The question was which pressure brings the lattice parameter a of Cu5AuSn6 (P-3m1) to 4.1228 Å, give or take 0.0050 Å. I answered it with r2SCAN runs in VASP. Keep in mind that the settings are limited to 0, 2, 4 and 8 GPa.

The first run, at 2 GPa, gave 4.1485 Å. So far the value is too high. Since pressure usually shortens the lattice parameters, the next setting should be 4 GPa. It gives 4.1220 Å. This lies within the tolerance of the target. The search took two runs. Interpolating between runs, exactly 4.1228 Å would be reached at about 3.94 GPa.